In this exercise we ask at which pressure the lattice parameter a of AlNi2Ag (F-43m) reaches 5.8605 Å, within 0.0070 Å. We answer the question with PBEsol calculations in VASP 6.6.1. The calculations in this exercise can only be run at the following settings: 0, 3, 6 and 12 GPa.

Our first run is at 0 GPa, and it comes out at 5.8736 Å. Our current result is too high, and we know that pressure usually shortens the lattice parameters. This tells us which side of the range to search, and the next run, with 3 GPa, gives 5.8399 Å. The search ends without a match. The neighbouring settings 0 GPa and 3 GPa give results on either side of the target of 5.8605 Å, but neither falls within the tolerance. The closer of the two is 0 GPa, with 5.8736 Å, and a straight line between the two results would reach the target at about 1.2 GPa.